Selecting a crystal by band gap among crystals that contain oxygen

Here, 13 crystals that contain oxygen are candidates, and the task is to find one whose band gap is 0.976 eV, within 0.100 eV. Band gap is calculated for each in turn with PBEsol in CP2K 2026.2. For the candidates, earlier calculations provide the mean nearest-neighbour distance listed here.

```
candidate           mean nearest-neighbour distance (Å)
LaTi2CuO6 (P4/mmm)                               2.0718
BaCaSn2O6 (Amm2)                                 2.1673
Si3GeO8 (C2/m)                                   1.7871
CdTeO4 (Pmn2_1)                                  1.9343
TiNbPb2O6 (P4/mmm)                               2.1475
HfSiGeSnO8 (I-4m2)                               1.7755
SrTa2O6 (P-31m)                                  2.0424
La2TaN3O (Immm)                                  2.1411
MgAl4CdO8 (F-43m)                                1.9537
CdO (P4_2/mnm)                                   2.1696
SrCaTi2O6 (I-42m)                                2.0627
Bi2TeO2 (I4/mmm)                                 2.5854
CsGaO2 (Fd-3m)                                   2.2503
```

For crystals that contain oxygen, earlier results indicate that the band gap is mostly smaller where the mean nearest-neighbour distance is larger, which informs the choice of candidate. The search begins with HfSiGeSnO8, which gives 1.824 eV. CdTeO4 follows, as its mean nearest-neighbour distance of 1.9343 Å is larger and the last result was too high. The result is 0.969 eV. The search is complete, since this crystal's result is within the tolerance.